### A search of crystals that contain zinc for a target effective electron mass

We wish to identify which of 10 crystals that contain zinc comes within 0.01 mₑ of an effective electron mass of 0.23 mₑ. Each candidate is calculated separately in GPAW with GLLB-SC. It should be mentioned that the crystal structures were taken from an earlier relaxation with PBE. Before we begin, it is helpful to see the minimum direct gap of each candidate. The values in the table come from earlier calculations.

| candidate | minimum direct gap (eV) |
|---|---|
| ZnBeCdTe3 (P3m1) | 1.801 |
| ZnBeCdS3 (P3m1) | 3.155 |
| ZnTe (P6_3mc) | 1.757 |
| MgZnCd2Se4 (I-4) | 2.281 |
| ZnCdHgTe3 (Cm) | 0.547 |
| MgZn2Cd3S6 (P3m1) | 2.778 |
| Zn6Te2Se3S (P3m1) | 0.846 |
| ZnCO3 (R-3c) | 6.871 |
| Zn3CdSe4 (Pmm2) | 1.756 |
| ZnO (wurtzite) | 2.242 |

Among crystals that contain zinc, a larger minimum direct gap has mostly gone together with a larger effective electron mass in earlier results. This helps us decide which candidate to try next.

1. For the first run we choose MgZn2Cd3S6, and obtain 0.21 mₑ.
2. This is too low, so we next choose a crystal with a larger minimum direct gap: ZnBeCdS3, whose minimum direct gap is 3.155 eV. It gives 0.23 mₑ.

This crystal therefore meets the target of 0.23 mₑ, and the search is complete. It took two runs.